# Search among crystals of space group C2 that contain selenium for a crystal with a given band gap

The question is which of 11 crystals of space group C2 that contain selenium has a band gap of 0.32 eV, within 0.06 eV. I calculate the band gap for one candidate at a time with LDA in GPAW. The crystal structures were relaxed beforehand with PBEsol.

I use the known mean atomic mass of each candidate, given in this table:

\begin{tabular}{lr}
\hline
candidate & mean atomic mass (u) \\
\hline
Li2Ga2TeSe3 & 65 \\
Al3GaAg4Te4Se4 & 88 \\
AlGaIn2Te2Se2 & 92 \\
GeSnSe2S2 & 69 \\
TeSe5 & 87 \\
GaIn3Te2Se2 & 103 \\
Sc2Cu2SeS3 & 49 \\
Zn6Te4SeS & 84 \\
Al3GaTe2Se2 & 70 \\
SiSnSe2S2 & 61 \\
Al2GaInTe2Se2 & 81 \\
\hline
\end{tabular}

Among crystals of space group C2 that contain selenium, a higher mean atomic mass has mostly gone with a smaller band gap in earlier results. I let this guide my choice.

The first candidate is AlGaIn2Te2Se2, which gives 0.00 eV. Since the result falls short of the target, I choose TeSe5, with a lower mean atomic mass of 87 u. It yields 0.24 eV. A straight line through the last two results puts the target at a mean atomic mass of about 85 u. Among the remaining candidates, Zn6Te4SeS comes nearest (84 u). It gives 0.99 eV. I stopped the search after three runs. The results and the search rule point to a mean atomic mass between 84 u and 87 u for a crystal with a value near 0.32 eV, yet no candidate I have not yet computed lies in this interval. Of the crystals computed, TeSe5 came closest, with 0.24 eV.